For Sr3Nb2S7 (C2/m), which pressure gives a mean nearest-neighbour distance of 2.5827 Å, to within 0.0010 Å? Calculations with r2SCAN, run in the unnamed code, will tell us. The set of available settings is limited to 0, 0.5, 1, 1.5 and 2 GPa.

Starting at 2 GPa, we obtain 2.5661 Å. The current value is too low, and pressure usually brings the atoms closer together. This points towards 1.5 GPa, where the result is 2.5713 Å. A linear estimate from the last two runs puts the target at about 0.40 GPa. The nearest setting we can use is 0.5 GPa, giving 2.5822 Å. This result is close enough to the target, so no further runs are needed.